We search for the pressure that sets the lattice parameter c of ZrHf (WC type) to 5.024 Å within 0.003 Å. Each run uses PBEsol in ABINIT 10.8.3. Calculations are available only at 0, 1.5, 3 and 4.5 GPa.

We start at 0 GPa. This gives 5.064 Å.

The result to date is too high. The next step follows from the fact that pressure usually shortens the lattice parameters. Setting 3 GPa gives 5.026 Å. The target, 5.024 Å, is thus met within the tolerance. In total the search took two runs.